Search for the strain along [0001] under uniaxial stress that gives AlIn6Sb7 (R3m) the wanted volume per atom

At which strain along [0001] under uniaxial stress does the volume per atom of AlIn6Sb7 (R3m) reach 34.14 Å³, within 0.04 Å³? This was determined with PBEsol calculations in VASP. Runs are restricted to -2, -1, 0, +1 and +2 %.

Starting at 0 %, the calculation yields 33.87 Å³. The value obtained so far is too low. Since stretching a crystal usually gives it more volume, the next run uses +1 %, which gives 34.06 Å³.

Still short of the target, the search continues further on at +2 %, where the result is 34.24 Å³. Between the adjacent settings +1 % and +2 % the results enclose 34.14 Å³ without either lying within the tolerance. A linear estimate between them gives about +1.4 %. The closest of the computed results is 34.06 Å³, obtained for +1 %.